## Search over thickness of a film with (010) faces for a set electron affinity in Li2O (Pnma)

For Li2O (Pnma), the thickness of a film with (010) faces is varied until the electron affinity comes within 0.006 eV of 1.038 eV. All runs use HSE06 in the unnamed code. The choice of setting is limited to 4.6, 6.2, 7.7 and 9.3 Å.

The first calculation is done at 7.7 Å. It gives 0.938 eV. This is too low. One run does not show which way to go, so a second run is made at 9.3 Å. It gives 0.910 eV. Wrong direction. The search switches to 6.2 Å. There the value is 0.958 eV. The last step went the right way but not far enough. The next run is at 4.6 Å, further on. It gives 1.038 eV. The search ends here, after four runs. The result is within the tolerance.